My aim was to find a crystal among 14 crystals that contain magnesium with a maximum zone-centre phonon frequency without LO shift of 214.4 cm⁻¹, allowing a deviation of 20.0 cm⁻¹. Each candidate was calculated separately with PBE+D3(BJ) in VASP.

The following table shows the mean nearest-neighbour distance of the candidates, as known from earlier calculations.

```
candidate           mean nearest-neighbour distance (Å)
Mg2BiBr (R3m)                                     2.782
MgCl2 (fluorite)                                  2.721
MgZnCl4 (C2/m)                                    2.478
MgZnI4 (P2/m)                                     2.864
Mg2SbI (R3m)                                      2.763
MgHgBr4 (P-4m2)                                   2.590
MgF2 (CdI2 type)                                  2.015
MgB2Cl8 (P-3m1)                                   1.907
CaMg2N2 (P-3m1)                                   2.203
Mg2SbS2 (P6_3/mmc)                                2.540
Mg2PI (R3m)                                       2.534
MgHgS2 (P3m1)                                     2.473
MgCdCl4 (C2/m)                                    2.539
MgZnH4O4 (P2/m)                                   1.200
```

Among crystals that contain magnesium, a larger mean nearest-neighbour distance mostly goes with a lower maximum zone-centre phonon frequency without LO shift, according to earlier results. This helped me decide which candidate to try.

1. The search started with MgZnCl4, whose maximum zone-centre phonon frequency without LO shift turned out to be 326.5 cm⁻¹.
2. Since the result was above the target, I moved to a larger mean nearest-neighbour distance and tried Mg2PI (2.534 Å), which gave 412.1 cm⁻¹.
3. The result for Mg2PI moved away from the target, against the rule of thumb, so the mean nearest-neighbour distance is clearly not all that matters. I continued the search anyway. To bring the result down, I went to MgHgBr4, which has a larger mean nearest-neighbour distance (2.590 Å). Its result was 327.2 cm⁻¹.
4. The value was too high. I therefore picked MgCl2, with a larger mean nearest-neighbour distance of 2.721 Å, and got 219.2 cm⁻¹.

That meets the target of 214.4 cm⁻¹ within the tolerance, so this is the crystal I wanted, found after four runs.